To find where the volume per atom of SiO2 (Imma) comes to 19.06 Å³, within 0.02 Å³, we vary the biaxial strain in the (001) plane and calculate each setting with PBEsol in VASP 6.6.1. We can compute the crystal only at 0, +0.75, +1.5 and +2.25 %.

The first run, at 0 %, gives 18.78 Å³.

So far the result is too low, and physics points the way: stretching a crystal usually gives it more volume. The search therefore tries +0.75 % and obtains 18.92 Å³.

Fitting a straight line to the last two runs, we expect the target at about +1.50 %. The run at +1.5 %, the nearest setting, returns 19.06 Å³.

This one is within the tolerance, and the search finishes.